**Finding the biaxial strain in the (0001) plane that gives HfWN2 (P-6m2) a chosen density**

This search looks for the biaxial strain in the (0001) plane at which the density of HfWN2 (P-6m2) equals 14.312 g/cm³, to within 0.030 g/cm³. All runs are done with r2SCAN in VASP 6.6.1. Only 0, +1.5, +3 and +4.5 % are possible as settings for the runs.

At 0 %, the first value is 14.970 g/cm³. The current result is too high, and stretching a crystal usually lowers its density. The search therefore continues with +1.5 %, which gives 14.717 g/cm³.

A straight line through the last two points crosses the target at about +3.9 %. Of the available settings, +4.5 % is nearest. It gives 14.305 g/cm³. This result is close enough to the target, so no further run is needed.

The table below lists every run described above, in the order in which it was made.

| strain (%) | density (g/cm³) |
|---|---|
| 0 | 14.970 |
| 1.5 | 14.717 |
| 4.5 | 14.305 |